### Finding the pressure at which Zr2TiO6 (P-3m1) reaches a target lattice parameter a

To find the pressure at which the lattice parameter a of Zr2TiO6 (P-3m1) is 3.491 Å, within 0.002 Å, I ran a series of calculations with PET-MAD-S 1.6+D3(BJ) in UPET. Runs are possible only at 0, 3, 6 and 12 GPa, so that is the set of settings to choose from.

My starting point was 0 GPa, and the result there was 3.542 Å.

The value so far was too high, and since pressure usually shortens the lattice parameters, the next setting had to lie on the side that corrects this. I chose 6 GPa, which gave 3.516 Å.

The last two runs, joined by a straight line, point to about 11.8 GPa. I ran the nearest setting available, 12 GPa, which came out at 3.492 Å.

Since this lies within the tolerance, the search was complete after three runs.